**Adjustment of the effective hole mass of Si2CO6 (C2) by variation of strain along [010] under uniaxial stress**

Calculations with PBE in VASP were used to establish at which strain along [010] under uniaxial stress the effective hole mass of Si2CO6 (C2) comes to 2.68 mₑ, with a tolerance of 0.01 mₑ. Calculations are available only at -2, -1, 0, +1 and +2 %.

At +2 %, the first calculation yielded 2.65 mₑ. The first run was made at the extreme end of the available settings, and its result was too low. Only settings on one side therefore remain, and 0 % was taken next. It gave 2.70 mₑ. Joining the last two results by a straight line puts the target at roughly +0.8 %. At +1 %, the nearest available setting, the result was 2.67 mₑ. This lies within the tolerance, and the search was completed.